**Solution: tuning the density of NbMo2N3 (P-6m2) through the biaxial strain in the (10-10) plane**

Problem: at which biaxial strain in the (10-10) plane does the density of NbMo2N3 (P-6m2) reach 8.91 g/cm³, within 0.01 g/cm³? I answer this with r2SCAN calculations in VASP. Runs are only possible at -1, -0.5, 0, +0.5 and +1 %.

I start at 0 %, which gives 8.81 g/cm³. -0.5 % is the next setting I try, because the value is too low and stretching a crystal usually lowers its density. It yields 8.86 g/cm³. A linear estimate from the last two runs puts the target at about -1.00 %. I use the nearest setting, -1 %, and obtain 8.91 g/cm³. The result lies within the tolerance, and I end the search.